### Matching a target isotopically pure lattice thermal conductivity at 300 K among crystals of two elements

Among 12 crystals of two elements, one with an isotopically pure lattice thermal conductivity at 300 K of 72.9 W/(m K), within 5.0 W/(m K), was sought. Candidates were calculated one after another with PET-OMat-S+D3(BJ), using UPET.

Values of transverse speed of sound from earlier calculations were available for all candidates and are given below.

| candidate | structure | transverse speed of sound (km/s) |
|---|---|---|
| MgO | rock salt | 5.967 |
| InN | wurtzite | 2.886 |
| CdSe | zinc blende | 1.614 |
| GaAs | zinc blende | 2.736 |
| AlN | rock salt | 7.151 |
| BaSe3 | Cmcm | 1.264 |
| GaP | zinc blende | 3.515 |
| HgS | zinc blende | 1.505 |
| BN | zinc blende | 10.179 |
| ZnO | wurtzite | 2.793 |
| AlP | zinc blende | 4.480 |
| BaS | rock salt | 2.412 |

For crystals of two elements, earlier results indicated that the isotopically pure lattice thermal conductivity at 300 K was mostly higher where the transverse speed of sound was higher. This rule guided the search.

The first candidate was MgO, whose isotopically pure lattice thermal conductivity at 300 K came out as 60.9 W/(m K). The value lay below the target, so AlN, with a higher transverse speed of sound (7.151 km/s), followed. It gave 71.4 W/(m K). This crystal matched the target of 72.9 W/(m K), and the search was ended after two runs.